Which of the palladium-doped crystals that contain ruthenium has the wanted change in volume per atom

Which of 10 palladium-doped crystals that contain ruthenium has a change in volume per atom of 0.15 %, within 0.02 %? We calculate the change in volume per atom one candidate at a time with MACE-MPA-0 in MACE. We already have the distance to the site's neighbours of every candidate from earlier calculations. The table shows them.

| candidate | crystal structure | defect | mean distance to neighbours (Å) |
|---|---|---|---|
| Al2CoRu | R-3m | Pd-doped, cell of 32 atoms | 2.7454 |
| FeRu2Si | Heusler | Pd-doped, cell of 32 atoms | 2.5912 |
| PtRu2 | R32 | Pd-doped, cell of 24 atoms | 2.7542 |
| RuSn2 | I4/mcm | Pd-doped, cell of 24 atoms | 2.8662 |
| Al8CoCuRu2 | P4/mmm | Pd-doped, cell of 48 atoms | 2.5620 |
| TaCo2Ru | P4/mmm | Pd-doped, cell of 32 atoms | 2.6681 |
| Ti2Al2RhRu3 | P4/mmm | Pd-doped, cell of 32 atoms | 2.8565 |
| Al2CuRu | Cmme | Pd-doped, cell of 32 atoms | 2.7230 |
| AlRu | CsCl type | Pd-doped, cell of 32 atoms | 2.6367 |
| Al6Cu2Ru | P-3m1 | Pd-doped, cell of 36 atoms | 2.5744 |

Among palladium-doped crystals that contain ruthenium, distance to the site's neighbours and change in volume per atom mostly rise together: a larger distance to the site's neighbours tends to mean a larger change in volume per atom. This guides our choice.

We start with Pd-doped FeRu2Si, which gives 0.32 %. Since the result is too high, the next candidate has a smaller distance to the site's neighbours: Pd-doped Al8CoCuRu2, at 2.5620 Å, giving 0.16 %. This crystal is the one we were looking for.